### Search over thickness of a film with (110) faces for a given surface energy in AlNi (CsCl type)

At which thickness of a film with (110) faces does the surface energy of AlNi (CsCl type) reach 1.187 J/m², within 0.006 J/m²? This is answered with SevenNet-0 calculations in SevenNet 0.13.0. Calculations can be carried out only at the following settings: 6.1, 10.1, 14.2 and 18.2 Å.

The search starts at 14.2 Å, which gives 1.067 J/m².

A second run at 18.2 Å is needed, as the value is too low and one point does not show the direction. It gives 1.066 J/m².

The last step went the wrong way, so the next run is at 6.1 Å, on the other side. It gives 1.191 J/m².

This meets the target of 1.187 J/m² within the tolerance, and no further runs are needed after three runs.

Below, each run described above appears in the sequence in which it was performed.

<table>
<tr><th>thickness (Å)</th><th>surface energy (J/m²)</th></tr>
<tr><td>14.2</td><td>1.067</td></tr>
<tr><td>18.2</td><td>1.066</td></tr>
<tr><td>6.1</td><td>1.191</td></tr>
</table>